To identify which of 10 crystals that contain oxygen has an elastic constant C13 of 97.71 GPa within 2.00 GPa, we calculate the candidates one at a time with rigid-ion Morse in LAMMPS 22 Jul 2025. The following table gives the volume per atom of each candidate as obtained in earlier calculations.

| candidate | structure | volume per atom (Å³) |
|---|---|---|
| Zn2GeO4 | I-42d | 12.047 |
| SrCaSn2O6 | P4/mmm | 13.203 |
| MgO | P4_2/mnm | 12.614 |
| Sr3ZrTi2O9 | P4/mmm | 12.938 |
| Ba3ZrTi2O9 | P-3m1 | 13.419 |
| ZrGeO4 | I4_1/amd | 11.814 |
| SrZnO2 | P4/mmm | 13.927 |
| ZrGe2O6 | P-31m | 10.447 |
| Ba2TiO4 | I4/mmm | 15.306 |
| Mg3Zn2O5 | R-3m | 9.334 |

Earlier results for crystals that contain oxygen show that those with a larger volume per atom mostly have a lower elastic constant C13, and this trend guides the choice among the candidates. For ZrGe2O6, the first candidate, we obtain an elastic constant C13 of 175.73 GPa. The value exceeds the target, and we choose SrZnO2, whose volume per atom is larger at 13.927 Å³. It gives 44.04 GPa. The straight line through the last two results meets the target at a volume per atom of about 12.509 Å³, so MgO, with 12.614 Å³, comes next. It gives 109.40 GPa. The last two results place the target at a volume per atom of about 12.849 Å³ on a straight line. Nearest among the remaining crystals is Sr3ZrTi2O9 (12.938 Å³), which gave 105.41 GPa. To bring the value down, we select SrCaSn2O6, whose volume per atom of 13.203 Å³ is larger, and obtain 84.87 GPa. Search terminated without result. From the results so far and the search rule, the sought crystal should have a volume per atom between 12.938 Å³ and 13.203 Å³. None of the untried candidates falls in this interval. Closest value obtained: 105.41 GPa, for Sr3ZrTi2O9.